## On finding a specified formation energy among crystals that contain bismuth

One of 10 crystals that contain bismuth is to be identified whose formation energy comes to -2.1930 eV/atom, within 0.0800 eV/atom. The candidates are calculated in turn with MACE-MPA-0 in MACE. From earlier calculations, the volume per atom of the candidates is as follows.

```
candidate       structure  volume per atom (Å³)
BiPO4                Cmcm                  13.8
BaRu2Bi2           I4/mmm                  25.5
LuAl2BiO6           Fm-3m                  10.5
CdBiS2I              C2/m                  28.4
BiAsO4                I-4                  23.4
LiCuRhBi            F-43m                  16.3
Ba2TaBiSe6          Fm-3m                  31.6
InBi               P4/nmm                  31.8
Mn2Rh2Bi3Sb            Pm                  22.0
CaLiBi       half-Heusler                  31.0
```

For crystals that contain bismuth, previous calculations indicate that the formation energy is mostly higher where the volume per atom is larger. The candidates are selected on this basis. For BiAsO4, the first candidate, the calculation gives -1.3220 eV/atom. This is too high, so a crystal with a smaller volume per atom is taken next: LiCuRhBi, with a volume per atom of 16.3 Å³. It gives -0.1184 eV/atom. The result for LiCuRhBi moved away from the target, contrary to the rule of thumb, so the volume per atom alone does not determine the outcome. The search continues. Since the value is too high, the search moves to a smaller volume per atom and takes LuAl2BiO6 (10.5 Å³), which yields -2.7138 eV/atom. A linear estimate from the last two results puts the target near a volume per atom of 11.7 Å³. The closest remaining candidate is BiPO4, with 13.8 Å³, which yields -2.1381 eV/atom. With this result the search among the crystals is complete, after four runs.